The task is to find, among 12 crystals of space group P4/nmm that contain arsenic, a crystal whose formation energy is −0.772 eV/atom within 0.020 eV/atom. Each candidate is calculated in turn with PET-OMat-S, using UPET.

Before the search, the mean nearest-neighbour distance of each candidate is known from previous calculations, as listed below.

```
candidate  mean nearest-neighbour distance (Å)
KMgAs                                    2.991
LaZn2AlAs                                2.697
SrNi2As2                                 2.591
NiPtAs                                   2.435
TaSiAs                                   2.621
Fe2As                                    2.443
NbSiAs                                   2.625
SrPt2As2                                 2.718
LaZn2GaAs                                2.685
SrPd2As2                                 2.719
NaZnAs                                   2.761
NaFeAs                                   2.583
```

Earlier results hold a useful trend for crystals of space group P4/nmm that contain arsenic. Their formation energies mostly fall as their mean nearest-neighbour distances rise, so a larger mean nearest-neighbour distance points to a lower formation energy, and this guides the choice. Starting with LaZn2GaAs, the formation energy comes out as −0.513 eV/atom. This is too high, so the next candidate has a larger mean nearest-neighbour distance: SrPd2As2, at 2.719 Å. It gives −0.771 eV/atom. SrPd2As2 meets the target with −0.771 eV/atom.